PBE calculations in CP2K locate the pressure that gives CdPbTeSe (R3m) a volume per atom of 29.73 Å³, within 0.20 Å³. The available runs cover 0, 2, 4 and 8 GPa and no settings in between.

We start at 4 GPa and obtain 27.55 Å³. The current result is too low, and pressure lowers the volume per atom. The search therefore tries 2 GPa next and obtains 28.47 Å³.

A linear estimate from the last two results points to roughly -0.7 GPa, so the next run goes to 0 GPa, the closest available setting, and returns 29.60 Å³. That meets the target of 29.73 Å³ within the tolerance, and the search stops.